The task is to find, among 15 crystals that contain indium, one with a density of 5.1 g/cm³, within 0.1 g/cm³. Candidates are calculated one after another with LDA in CP2K.

We already have the mean atomic mass for each crystal, as follows.

| candidate | mean atomic mass (u) |
|---|---|
| Y2InN3 (Pmmm) | 55.8 |
| Ga2In4Sb3AsP2 (P1) | 91.7 |
| In5As2P2N (R3m) | 80.0 |
| In3AsP2 (Imm2) | 80.2 |
| In2SbAs (P-4m2) | 106.6 |
| In2SbN (P3m1) | 91.4 |
| GaInSe2 (P-6m2) | 85.6 |
| Ga3InP4 (P-4m2) | 56.0 |
| Al2In (CdI2 type) | 56.3 |
| Al3InN4 (Pmm2) | 31.5 |
| In2Cu (antifluorite) | 97.7 |
| In6AsP2N3 (P3m1) | 72.3 |
| InTlSe3 (R3m) | 111.2 |
| Sc2GaInN4 (Pm) | 41.3 |
| Al3GaInAs5 (R3m) | 64.0 |

We can use a trend from earlier results for crystals that contain indium: those with a higher mean atomic mass mostly show a higher density. First, In6AsP2N3 is calculated, with a result of 6.0 g/cm³. This is too high, so we move to a crystal with a lower mean atomic mass: Y2InN3, with 55.8 u. It gives 6.9 g/cm³. Y2InN3 does not follow the rule of thumb, since its result lies further from the target. So the mean atomic mass is not all that counts, and the search continues. Since the result is above the target, the next candidate should have a lower mean atomic mass. We choose Al3InN4 (31.5 u), which gives 4.6 g/cm³. From a straight line through the two most recent results, the target corresponds to a mean atomic mass of about 36.8 u. The closest remaining crystal is Sc2GaInN4 (41.3 u), with a result of 5.1 g/cm³. This matches the target of 5.1 g/cm³ within the tolerance, so this crystal is the one we were looking for, found after four runs.